## Steering TaNbN2 (Pmm2) towards a target lattice parameter c through the pressure

Our target is a lattice parameter c of 5.1315 Å for TaNbN2 (Pmm2), within 0.0010 Å, and the setting to vary is the pressure. Each run is a MACE-MPA-0 calculation in MACE. The calculations can only be run at a fixed set of settings, however: 0, 1.5, 3 and 6 GPa.

We begin at 0 GPa, which yields 5.1446 Å.

So far the value is too high. Since pressure usually shortens the lattice parameters, the next setting to try is 3 GPa, which gives 5.1322 Å.

This falls within the tolerance of the target, and the search ends after two runs.